Here the question is which crystal among 8 films with (100) faces reaches an ionisation energy of 5.713 eV, within 0.020 eV. We calculate the ionisation energy candidate by candidate with LDA in PySCF. Before these calculations, all structures were relaxed with a different method, PBEsol. Before starting, we gather the band gap of each candidate from earlier calculations in the following table.

```
candidate       crystal structure                    film  band gap (eV)
Al5As4P(100)                 Imm2                   8.0 Å            1.2
CdHgS2(100)                Pmn2_1                   6.2 Å            1.6
In2PN(100)                      –   8 Å, P at the surface            0.8
In2SeS(100)                Pmn2_1                   6.1 Å            0.6
Ge2SnPb(100)               Pmn2_1                   4.4 Å            0.3
Al2InAsP2(100)               Imm2                   8.0 Å            1.3
In4AsPN2(100)                   –  8 Å, As at the surface            0.9
GePbSeS(100)               Pmn2_1                   4.1 Å            1.0
```

Earlier results for films with (100) faces show that those with a larger band gap mostly have a higher ionisation energy, and we use this to guide the choice of candidates. We start with CdHgS2(100), whose ionisation energy comes out as 6.066 eV. Since we are above the target, the next candidate should have a smaller band gap. We choose Al5As4P(100), whose band gap is 1.2 eV, and get 5.699 eV. This crystal is therefore the one we were looking for, and the search ends here.